Among 11 crystals that contain sodium, one with a minimum direct gap of 2.47 eV is sought. The tolerance is 0.10 eV. Candidates are calculated one after the other with optB88-vdW in VASP 6.6.1. The crystal structures were relaxed beforehand with PBE.

Known values of the mean atomic mass for the candidates are these.

```
candidate	structure	mean atomic mass (u)
NaAuBr3	C2/m	92
Na12CuAgAu2O8	Amm2	40
NaZr2BiO6	P4/mmm	51
NaNbO2	P6_3/mmc	37
Na2TaNbO6	P4/mmm	42
Na2SO4	Cmcm	20
NaAu3S2	C2/m	113
Na2MoO4	Cmcm	29
Na2WO4	Cmcm	42
Na2NiO2	Immm	27
NaAlH4	I-4m2	9
```

Earlier results cover crystals that contain sodium. In them, a smaller minimum direct gap usually accompanies a higher mean atomic mass. That trend guides which candidate comes next.

The search starts with NaAu3S2. The result is 1.08 eV.

The value falls short. A lower mean atomic mass should help. NaZr2BiO6 has 51 u and gives 2.38 eV.

That is the crystal looked for. No further candidates are needed.